Among 12 crystals of three elements, we look for a band gap of 1.978 eV, within 0.200 eV, by computing one candidate at a time with PBE0 in VASP 6.6.1. All calculations use structures that we first relax with PBE.

The table below lists the mean atomic mass, which we know in advance for all candidates.

| candidate | mean atomic mass (u) |
|---|---|
| HfSi2O6 (C222) | 36.7 |
| GeSnO4 (Cmmm) | 42.6 |
| Si3SnO8 (C2) | 27.6 |
| MnZn4S5 (P3m1) | 47.7 |
| Cd2TeS (P-4m2) | 96.1 |
| Ag2GeS3 (Cmc2_1) | 64.1 |
| PbTiO3 (Amm2) | 60.6 |
| Zn4HgS5 (R3m) | 62.2 |
| InCuO2 (P6_3/mmc) | 52.6 |
| ZrTiO4 (I4_1md) | 33.8 |
| ZnCdO2 (P-4m2) | 52.4 |
| HfSiO4 (Cmmm) | 45.1 |

The choice of candidates follows a trend seen in earlier results for crystals of three elements. In these, a higher mean atomic mass usually comes with a smaller band gap. We start with MnZn4S5 and obtain a band gap of 2.960 eV. The result lies above the target, which points to PbTiO3 with its higher mean atomic mass of 60.6 u. It yields 4.124 eV. Against expectation, the result for PbTiO3 is further from the target, so the mean atomic mass gives only partial guidance. We keep searching. To bring the value down, we move to Cd2TeS, which has a higher mean atomic mass (96.1 u). Its result is 1.937 eV. The crystal thus meets the target of 1.978 eV, and no further candidate is needed.